# The biaxial strain in the (100) plane at which Cu2SnS3 (Cc) attains a specified volume per atom

The aim is to find the biaxial strain in the (100) plane at which Cu2SnS3 (Cc) attains a volume per atom of 20.1 Å³ (tolerance 0.1 Å³). Calculations with MACE-MPA-0 in MACE 0.3.16 are used to answer this. Only the settings -1.6, -0.8, 0, +0.8 and +1.6 % are accessible to the calculations.

The run at 0 % returns 20.4 Å³.

At this stage the result is too high. It is known that stretching a crystal usually gives it more volume. The search therefore moves to -0.8 %, where the value is 20.1 Å³.

The target is thereby reached within the tolerance, which ends the search after a total of two runs.